The aim of this experiment is to find the share of Al replaced by Hg at which Al2SbAs (P-4m2) has a lattice parameter c of 6.2675 Å, with a tolerance of 0.0200 Å. The runs use PBEsol in VASP. Within this protocol, a run can be made at each of 0, 5, 12.5 and 25 %, and at no setting outside this list.

A first calculation at 12.5 % returns 6.0203 Å.

The value lies below the target, and a single point does not tell the direction, so we try 0 % next and obtain 5.9264 Å.

After a step in the wrong direction, the search reverses, and the next run at 25 % returns 6.2755 Å.

This meets the target of 6.2675 Å: at 25 % the value is 6.2755 Å. The search took three runs.

All runs of this procedure are summarised in the following table, in chronological order.

| share replaced (%) | c (Å) |
|---|---|
| 12.5 | 6.0203 |
| 0 | 5.9264 |
| 25 | 6.2755 |